Which of these 13 chlorine-doped crystals has a change in volume per atom of 3.3 %, within 0.2 %? I calculated the change in volume per atom one candidate at a time with PBEsol in the unnamed plane-wave code.

For each candidate, the distance to the site's neighbours from earlier calculations is as follows.

| candidate | crystal structure | defect | mean distance to neighbours (Å) |
|---|---|---|---|
| CdHg2Se2S | Cmc2_1 | Cl-doped, cell of 36 atoms | 2.85 |
| TiC | rock salt | Cl-doped, cell of 54 atoms | 2.33 |
| ZrHfC2 | R-3m | Cl-doped, cell of 64 atoms | 2.49 |
| HfTi2N3 | P-3m1 | Cl-doped, cell of 24 atoms | 2.41 |
| AgBr | wurtzite | Cl-doped, cell of 48 atoms | 2.56 |
| ZrTa4C5 | R-3m | Cl-doped, cell of 40 atoms | 2.49 |
| Zn3Cd2Te2S3 | R3m | Cl-doped, cell of 40 atoms | 2.66 |
| KHF2 | I4/mcm | Cl-doped, cell of 32 atoms | 1.65 |
| Hf3CN2 | Immm | Cl-doped, cell of 30 atoms | 2.50 |
| Ca2GeO4 | P2_1/c | Cl-doped, cell of 28 atoms | 2.63 |
| CuInS2 | I-42d | Cl-doped, cell of 32 atoms | 2.70 |
| TiV3O8 | Cmmm | Cl-doped, cell of 24 atoms | 2.34 |
| PbSe2 | I4/mcm | Cl-doped, cell of 24 atoms | 2.89 |

Among chlorine-doped crystals, a larger distance to the site's neighbours has mostly gone with a smaller change in volume per atom in earlier results, so the search uses that as a guide.

1. The first run is for Cl-doped Zn3Cd2Te2S3: 0.0 %.
2. That's too low, so next is a crystal with a smaller distance to the site's neighbours: Cl-doped TiC, at 2.33 Å. It gives 1.8 %.
3. The result is below the target, so the next candidate should have a smaller distance to the site's neighbours. Cl-doped KHF2 has 1.65 Å and comes out at 5.3 %.

Nothing found after three runs. The goal was 3.3 %, and the results point to a distance to the site's neighbours somewhere between 1.65 Å and 2.33 Å. No candidate left to try sits in that range. The nearest value came from Cl-doped TiC, with 1.8 %.